At which strain along [0001] under uniaxial stress does Zn2TeSe (P3m1) have a maximum zone-centre phonon frequency without LO shift of 184.80 cm⁻¹? A deviation of up to 0.50 cm⁻¹ is accepted. The search uses SevenNet-l3i5 calculations run in SevenNet. Calculations can be performed at 0, +1, +2 and +3 % and at no other setting.

The search starts at 0 %. The result is 191.54 cm⁻¹. Run 1 used the outermost setting. The value was above the target. Settings past this end do not exist. The search therefore continues inward with +1 %. This run gives 188.12 cm⁻¹.

A straight line through the last two runs reaches the target at about +2.0 %. The nearest available setting is +2 %. It gives 184.68 cm⁻¹. This matches the target of 184.80 cm⁻¹ closely enough. The search ends.